## A target longitudinal speed of sound among crystals that contain carbon

The candidates are 11 crystals that contain carbon. The goal is a longitudinal speed of sound of 7.6 km/s, within 0.1 km/s. Each candidate is calculated separately with r2SCAN in the unnamed plane-wave code.

The following table lists the mean atomic mass of the candidates, which is already known.

| candidate | structure | mean atomic mass (u) |
|---|---|---|
| Mg2C | antifluorite | 20.2 |
| ZrTiC2 | P4/mmm | 40.8 |
| ZrNbMoC2 | R3m | 60.8 |
| Ni2BC | Amm2 | 35.1 |
| WMoC | I-4m2 | 97.3 |
| NbC | rock salt | 52.5 |
| Ta2WCN2 | P3m1 | 97.6 |
| VWC2 | P-3m1 | 64.7 |
| HfNbCN | P4/mmm | 74.4 |
| Hf2TiCN2 | P-3m1 | 74.1 |
| ZrAlC2 | R-3m | 35.6 |

Earlier results for crystals that contain carbon show that those with a higher mean atomic mass mostly have a lower longitudinal speed of sound. This guides the choice of candidates. The search begins with WMoC, which gives a longitudinal speed of sound of 6.6 km/s. The value is too low. HfNbCN is calculated next, because its mean atomic mass of 74.4 u is lower. The result is 7.1 km/s. A linear estimate from the last two results points to a mean atomic mass of about 51.5 u. The closest remaining candidate is NbC, with 52.5 u. Its result is 8.8 km/s. The linear estimate through the last two points is a mean atomic mass of about 68.0 u. No remaining candidate matches it exactly. VWC2 is nearest, at 64.7 u, and gives 7.6 km/s. Its result matches the target of 7.6 km/s within the tolerance. This crystal is the one sought.